For MgHgS2 (P3m1), the question is which share of S replaced by Se brings the volume per atom to 27.9 Å³, within 0.2 Å³. This is answered by calculations with MACE-MPA-0 in MACE 0.3.16. Runs are limited to 0, 16.7, 66.7, 83.3 and 100 %, and no intermediate settings are available.

Starting at 100 %, we obtain 29.1 Å³. A value that is too high at the outermost setting leaves only one direction for the search. The next run therefore used 83.3 %, and the value obtained was 28.4 Å³. From the last two runs, a linear estimate puts the target at roughly 71 %. The run at 66.7 %, the nearest available setting, gives 27.8 Å³. With this, the target of 27.9 Å³ is met within the tolerance, and the search stops here.